Using GFN1-xTB in tblite, we search for the biaxial strain in the (001) plane at which the density of Al2GaAsP2 (Cm) equals 3.25 g/cm³ within 0.01 g/cm³. Calculations can be run at 0, +1, +2 and +3 % and at no other settings.

The first run, at 0 %, gives 3.30 g/cm³.

The value so far is too high. Since stretching a crystal usually lowers its density, the next run used +2 %, which gave 3.20 g/cm³.

The last two runs, joined by a straight line, point to about +1.0 %. The nearest setting available is +1 %, which gives 3.25 g/cm³.

The result meets the target of 3.25 g/cm³ within tolerance, and the search is complete.